Using MACE with MACE-MPA-0, I searched for the share of Bi replaced by Sb at which the mean nearest-neighbour distance of PdPt3Bi8 (R-3) comes to 2.735 Å, within 0.005 Å. For this check, the available settings are 0, 12.5, 62.5, 87.5 and 100 %, so the answer has to come from one of those.

First run at 87.5 %: 2.720 Å.

That's too low, and one run doesn't show which way to go, so the next is at 62.5 %. It gives 2.734 Å. This one is inside the tolerance, and the search ends with two runs.